**The biaxial strain in the (11-20) plane that gives LiTiS2 (P-3m1) a chosen volume per atom**

The target is a volume per atom of 15.638 Å³ for LiTiS2 (P-3m1), within 0.030 Å³. The setting to vary is biaxial strain in the (11-20) plane. Each run uses PET-MAD-S 1.6 in UPET. The settings at which a calculation may be performed are restricted to -0.8, 0, +0.8 and +1.6 %.

The search begins at +0.8 %. There the value is 16.019 Å³.

So far the result was too high. It is known that stretching a crystal usually gives it more volume. That pointed to -0.8 % as the next setting. The run gave 15.646 Å³. This meets the target. The setting is -0.8 %, and the value is 15.646 Å³.